# Finding the biaxial strain in the (0001) plane that gives MnFe2Ni9 (P-3m1) a chosen in-plane stress

This section looks for the biaxial strain in the (0001) plane at which MnFe2Ni9 (P-3m1) has an in-plane stress of -7.97 GPa. A deviation of 0.70 GPa is allowed. The calculations use PBEsol in VASP 6.6.1. The set of possible settings is -1.5, -0.75, +0.75 and +1.5 %, and no others can be run.

The first run, at +0.75 %, gives 3.32 GPa. So far the result is too high. Since more stretching needs more tensile stress, the next setting should be -1.5 %. The run with -1.5 % gives -7.65 GPa. The target of -7.97 GPa is met within the tolerance. The search took two runs.